# Density of MgHgSe2 (Pm) tuned by biaxial strain in the (001) plane

Aim of this series: the biaxial strain in the (001) plane giving MgHgSe2 (Pm) a density of 5.74 g/cm³ within 0.01 g/cm³, found from runs with PET-OMat-S+D3(BJ) in UPET 0.3.1. The runs were limited to -0.5, 0, +0.5 and +1 %. No other settings were possible.

The series began at −0.5 %, with a result of 5.79 g/cm³. Result too high. Because stretching a crystal usually lowers its density, the search moved to 0 %, which returned 5.76 g/cm³. A linear estimate placed the target at about +0.33 %. The run was made at +0.5 % instead, as the nearest possible setting, and gave 5.73 g/cm³. That met the target within the tolerance. The search was closed after three runs.

The runs were as follows, in the order they were done.

| strain (%) | density (g/cm³) |
|---|---|
| −0.5 | 5.79 |
| 0 | 5.76 |
| 0.5 | 5.73 |